### Selecting a crystal by density among crystals that contain oxygen

We seek, among 11 crystals that contain oxygen, one whose density is 5.9 g/cm³ within 0.2 g/cm³, calculating the density of one candidate at a time with r2SCAN+rVV10 in VASP. Each candidate, with its mean atomic mass, which is already known:

<table>
<tr><th>candidate</th><th>mean atomic mass (u)</th></tr>
<tr><td>GeSnO2 (Imma)</td><td>55.8</td></tr>
<tr><td>Si2SnO6 (C2)</td><td>30.1</td></tr>
<tr><td>SnO2 (Pa-3)</td><td>50.2</td></tr>
<tr><td>Na2TaNbO6 (R3)</td><td>41.6</td></tr>
<tr><td>CdSn3O4 (Amm2)</td><td>66.6</td></tr>
<tr><td>Ba2ZrTaO6 (Fm-3m)</td><td>64.3</td></tr>
<tr><td>PdP6H12O4 (C2/m)</td><td>16.0</td></tr>
<tr><td>CdSn5O6 (Cm)</td><td>66.8</td></tr>
<tr><td>BaO2 (I4/mmm)</td><td>56.4</td></tr>
<tr><td>LaYScAlO6 (R3)</td><td>39.6</td></tr>
<tr><td>Ba2ZrPbO6 (I4/m)</td><td>66.9</td></tr>
</table>

Among crystals that contain oxygen, a higher mean atomic mass has mostly gone with a higher density in earlier results. The choice of candidate follows this trend.

Run 1, PdP6H12O4: 2.1 g/cm³.

Too low, so a crystal with a higher mean atomic mass is next: GeSnO2, with mean atomic mass 55.8 u. It gives 6.0 g/cm³.

This crystal is the one sought, and the search ends.